Calculations in VASP with PBE+D3(BJ) give the change in volume per atom of one candidate at a time. The search covers 11 point defects in crystals that contain tin. The target is 2.93 %, within 0.20 %.

The distance to the site's neighbours of every candidate is known from earlier calculations. Here they are.

<table>
<tr><th>candidate</th><th>crystal structure</th><th>defect</th><th>mean distance to neighbours (Å)</th></tr>
<tr><td>TiSn2Se6</td><td>P-3m1</td><td>4.17% P</td><td>2.438</td></tr>
<tr><td>TiSn2Se5S</td><td>P3m1</td><td>Cl-doped, cell of 36 atoms</td><td>2.753</td></tr>
<tr><td>ZrSn2Se5S</td><td>P3m1</td><td>Bi-doped, cell of 36 atoms</td><td>2.830</td></tr>
<tr><td>ZnSn2O3</td><td>P2_1/m</td><td>Cd-doped, cell of 24 atoms</td><td>2.326</td></tr>
<tr><td>PtSnS4</td><td>P2/m</td><td>Te-doped, cell of 24 atoms</td><td>2.800</td></tr>
<tr><td>SiSn</td><td>Imm2</td><td>Mg-doped, cell of 30 atoms</td><td>2.710</td></tr>
<tr><td>PtSn2Se6</td><td>P-3m1</td><td>Hf-doped, cell of 36 atoms</td><td>2.676</td></tr>
<tr><td>PtSnSe3S</td><td>Pm</td><td>25% Al</td><td>2.540</td></tr>
<tr><td>PtSnSe4</td><td>P-3m1</td><td>P-doped, cell of 24 atoms</td><td>2.401</td></tr>
<tr><td>Sn3Se2S4</td><td>P-3m1</td><td>Nb-doped, cell of 36 atoms</td><td>2.495</td></tr>
<tr><td>PtSnSe2S2</td><td>Pm</td><td>I-doped, cell of 24 atoms</td><td>2.986</td></tr>
</table>

The choice is guided by earlier results. In point defects in crystals that contain tin, a larger distance to the site's neighbours mostly comes with a larger change in volume per atom. We start with Cl-doped TiSn2Se5S. The result is 0.19 %. This falls short. A larger distance to the site's neighbours should help, so I-doped PtSnSe2S2 is tried. Its distance to the site's neighbours is 2.986 Å, its result 2.86 %. That is close enough to 2.93 %. The search ends after two runs.